# Selection from crystals that contain gallium on the basis of band gap

Which of 14 crystals that contain gallium has a band gap of 3.82 eV, within 0.20 eV, was determined by calculating the band gap of the candidates one by one with revPBE in Quantum ESPRESSO 7.5. The crystal structures had been relaxed beforehand with PBE. The table below summarizes the mean atomic mass of the candidates, which was known prior to the search.

| candidate | structure | mean atomic mass (u) |
|---|---|---|
| Sc4GaIn2N7 | Imm2 | 41.23 |
| GaInAs2 | P3m1 | 83.60 |
| LuAlGa2O6 | Cm | 43.74 |
| ScGaO3 | R3c | 32.54 |
| Ga3As2P | P3m1 | 65.00 |
| GaIn2Sb3 | Cc | 110.77 |
| Sc2AlGaO6 | R3 | 28.26 |
| GaIn5Sb2As3P | Cm | 95.26 |
| Ga6As5P | Cm | 68.66 |
| Ga2In2SbAs3 | R3m | 89.45 |
| GaInSb2 | P3m1 | 107.02 |
| Zr6Ga2Pt | P-62m | 97.99 |
| LuGa3O6 | Cm | 48.01 |
| ScAl2GaO6 | R3 | 26.46 |

Candidates were selected with the help of earlier results for crystals that contain gallium, which show that a higher mean atomic mass mostly coincides with a smaller band gap.

The search was started with Sc4GaIn2N7, giving 1.19 eV.

A crystal with a lower mean atomic mass was required, since the result was too low. For Sc2AlGaO6, with 28.26 u, the calculation yielded 4.63 eV.

Fitting a straight line to the last two results pointed to a mean atomic mass of about 31.31 u. Next was ScGaO3, with 32.54 u, the nearest available. Result: 3.70 eV.

This crystal is therefore the one that was sought, and the search was ended.